Our question: at what pressure does the lattice parameter a of Zr2HfCN2 (P3m1) reach 3.2501 Å, within 0.0020 Å? We answer it with PBE calculations in VASP. Our choice is limited to 0, 2, 4, 6 and 8 GPa. Any other setting is outside what we can compute.

Run one, at 0 GPa, gives 3.2671 Å. So far the value is too high. Since pressure usually shortens the lattice parameters, the search moves to 4 GPa. That run gives 3.2501 Å. The result lies within the tolerance. The search is over after two runs.